Task: find the biaxial strain in the (010) plane that brings the density of Ti4CN3 (Cmmm) to 5.264 g/cm³ (tolerance 0.010 g/cm³). Method: PBEsol, program: VASP 6.6.1. The set of settings for which results can be obtained is limited to -0.8, 0, +0.8 and +1.6 %.

The search begins at 0 %, where the value is 5.394 g/cm³. The current result is too high. It is known that stretching a crystal usually lowers its density. The search therefore moves to +1.6 %, which yields 5.258 g/cm³. The tolerance is met, so no further run is needed.